### BAs (zinc blende): choice of biaxial strain in the (001) plane for a target mean nearest-neighbour distance

r2SCAN calculations in GPAW are used to find the biaxial strain in the (001) plane that gives BAs (zinc blende) a mean nearest-neighbour distance of 2.0981 Å. A result within 0.0030 Å counts as a match. The choice of setting is limited to -2.4, -1.2, 0, +1.2 and +2.4 %.

The first run, at +1.2 %, gives 2.0847 Å.

The last result was too low. The choice of the next setting follows from the fact that stretching a crystal usually moves its atoms apart. That setting is +2.4 %. It yields 2.0975 Å. That is within the allowed distance from 2.0981 Å. The search is complete.